The strain normal to the plane of Ni3IrSi8 (R-3m) is to be brought to −1.59 %, with a tolerance of 0.20 %, by varying the biaxial strain in the (0001) plane. All values are obtained from PBE calculations in Quantum ESPRESSO. The settings at which a calculation may be performed are restricted to -2.4, -1.2, +1.2 and +2.4 %.

First, the calculation is carried out at −2.4 %. The result is 2.38 %. It is known that a crystal that is stretched in a plane usually gets thinner across it. With the current value too high, the setting is therefore moved to +1.2 %, and −0.80 % is obtained.

A straight-line estimate from the last two runs gives approximately +2.1 %. The nearest possible setting, +2.4 %, is taken, and a value of −1.49 % results. The required value, −1.59 %, is reproduced within the tolerance, and the search is concluded.